Sought: one of 11 crystals of space group P-3m1 with a transverse speed of sound of 3.313 km/s, within 0.090 km/s. Candidates are calculated one at a time with PET-OMAD-S in UPET.

For each candidate, the mean nearest-neighbour distance from earlier calculations is:

```
candidate   mean nearest-neighbour distance (Å)
CdPb2SeS2                                 2.859
Hf4Ti2CN5                                 2.199
Lu2MgC2                                   2.426
WMo2O9                                    1.897
Al3Rh2Ru                                  2.565
ZrTaC2                                    2.260
Ti2Nb4C3                                  2.150
MgZn2N2                                   2.081
Zr2VN3                                    2.177
YAlInN3                                   2.237
Mg2AlGaAu4                                2.691
```

Among crystals of space group P-3m1, those with a larger mean nearest-neighbour distance have mostly had a lower transverse speed of sound in earlier results, and the search uses this. First candidate: Ti2Nb4C3. Its transverse speed of sound comes out as 3.068 km/s. The value falls short of the target, so the next candidate has a smaller mean nearest-neighbour distance. MgZn2N2, at 2.081 Å, gives 3.284 km/s. The result is within the tolerance. This crystal is the one sought, found after two runs.